Which of 11 crystals of space group I4/mmm that contain nitrogen has a density of states near the Fermi level of 0.381 states/eV per atom, within 0.009 states/eV per atom? To answer this, the density of states near the Fermi level is calculated for one candidate at a time with optB86b-vdW in VASP 6.6.1.

The following table lists the mean nearest-neighbour distance of each candidate, known from earlier calculations.

\begin{tabular}{lr}
\hline
candidate & mean nearest-neighbour distance (Å) \\
\hline
Ti2NbCN2 & 2.1264 \\
Zr3C2N & 2.3204 \\
Th2BiN2 & 2.6080 \\
ZrTi2N3 & 2.0999 \\
Ti3C2N & 2.1343 \\
ZrW2N3 & 2.1457 \\
Hf3C2N & 2.2872 \\
Zr2HfN3 & 2.2521 \\
Hf2Ti3C2N3 & 2.1235 \\
Ti2VCN2 & 2.0803 \\
HfTi2CN2 & 2.1222 \\
\hline
\end{tabular}

Earlier results for crystals of space group I4/mmm that contain nitrogen show that those with a larger mean nearest-neighbour distance mostly have a lower density of states near the Fermi level, and this guides the choice.

As a starting point, Hf2Ti3C2N3 is calculated, giving a density of states near the Fermi level of 0.364 states/eV per atom. Since the result falls short of the target, the next candidate is ZrTi2N3, with a smaller mean nearest-neighbour distance of 2.0999 Å. Its result is 0.393 states/eV per atom. Too high a result leads to HfTi2CN2, a candidate with a larger mean nearest-neighbour distance (2.1222 Å). The calculation gives 0.381 states/eV per atom. That crystal meets the target of 0.381 states/eV per atom, and the search stops here.